### Nb3N2 (R-3m): setting volume per atom by biaxial strain in the (0001) plane

This search looks for the biaxial strain in the (0001) plane at which the volume per atom of Nb3N2 (R-3m) comes to 12.71 Å³, to within 0.02 Å³. PBE calculations, run in VASP. Runs are possible only at 0, +1, +2 and +3 %.

Starting at 0 %: 12.57 Å³. As stretching a crystal usually gives it more volume, a value that is too low calls for a step toward +2 %. That run gives 12.85 Å³. Drawing a line through the last two results gives about +1.0 %. At +1 % the result is 12.71 Å³. Close enough to the target of 12.71 Å³. Search finished.